Setting the lattice parameter b of Ga2O3 (C2/m) by share of Ga replaced by Al

The aim is the share of Ga replaced by Al at which the lattice parameter b of Ga2O3 (C2/m) comes to 3.08 Å, within 0.01 Å. The runs use SevenNet-0 in SevenNet 0.13.0. Calculations are available only at 0, 25, 50, 75 and 100 %.

Starting at 100 %, the value is 2.94 Å. Since the first run sat at the edge of the available settings and fell short of the target, the search can move in one direction only. 50 % comes next and yields 3.02 Å. Still short of the target after a step in the right direction. Going on to 25 % gives 3.03 Å. The last step went the right way but not far enough. The next run, further on at 0 %, gives 3.08 Å. With 3.08 Å at 0 %, the target is met after four runs.

The table gives every run from this text, in order of execution.

```
share replaced (%)  b (Å)
100                  2.94
50                   3.02
25                   3.03
0                    3.08
```